### Determination of the biaxial strain in the (100) plane at which GeS2 (I-42d) reaches a specified minimum direct gap

At which biaxial strain in the (100) plane does the minimum direct gap of GeS2 (I-42d) come to 3.381 eV, to within 0.005 eV? Calculations with MS0 in VASP 6.6.1 are used to answer this. Relaxation of the crystal structures had been carried out beforehand with HSE06. Calculations are available only at the following settings: -1, 0, +1 and +2 %.

At 0 %, the initial calculation yields 3.419 eV. This is above the target. Since a single run does not show which direction to take, a second run is made at -1 %. It gives 3.438 eV.

A linear estimate based on the last two results places the target near +2.0 %. The closest setting that can be used is +2 %, and it yields 3.333 eV. Linear estimation from the two latest results suggests a setting of about +0.6 %. The nearest one available, +1 %, returns 3.382 eV. With this result inside the tolerance, the search is complete after four runs.